Which of 14 point defects in crystals that contain germanium has a change in volume per atom of 2.737 %, within 0.200 %? The change in volume per atom is calculated with r2SCAN+D3(BJ) in VASP, one candidate at a time.

Previous calculations supply the distance to the site's neighbours for all candidates. They are collected in the following table.

```
candidate  crystal structure                      defect  mean distance to neighbours (Å)
GeSn2Se6               P-3m1  Bi-doped, cell of 36 atoms                            2.807
Mg8SiGe3               Pm-3m  Ca-doped, cell of 24 atoms                            2.821
Ge3Sn2                    Cm                    12.5% In                            2.738
Ge6SnC                  P3m1  In-doped, cell of 32 atoms                            2.360
GeS2                P4_2/nmc  Te-doped, cell of 24 atoms                            2.543
Si2GeC                 P-4m2                      25% Ga                            2.140
GeSnSe3S                P3m1  Bi-doped, cell of 24 atoms                            2.854
SiGe9                    R3m                     11.1% P                            2.368
Si3Ge3Sn4               Imm2                      25% As                            2.492
SiGe3O8                 C2/m                    11.1% Ga                            1.942
Ge11Sn5                 P3m1                      20% Bi                            2.781
GeSn                   P-3m1                       25% P                            2.531
GeSeS                  P-3m1  Hf-doped, cell of 24 atoms                            2.530
GeSnS4                  P3m1                      25% Cl                            2.676
```

Among point defects in crystals that contain germanium, a larger distance to the site's neighbours mostly goes with a larger change in volume per atom, as earlier results show. The search uses this to pick candidates.

First comes SiGe9 with 11.1% P, whose change in volume per atom is −1.093 %.

Below the target: the next choice is Bi-doped GeSn2Se6, with a larger distance to the site's neighbours of 2.807 Å, giving 0.949 %.

The value falls short of the target. A crystal with a larger distance to the site's neighbours is next, Bi-doped GeSnSe3S with 2.854 Å, and it gives 4.269 %.

This is too high, so the next candidate has a smaller distance to the site's neighbours: Ca-doped Mg8SiGe3, at 2.821 Å. It gives 2.741 %.

Its value matches the target of 2.737 % within the tolerance, so this is the crystal we were looking for.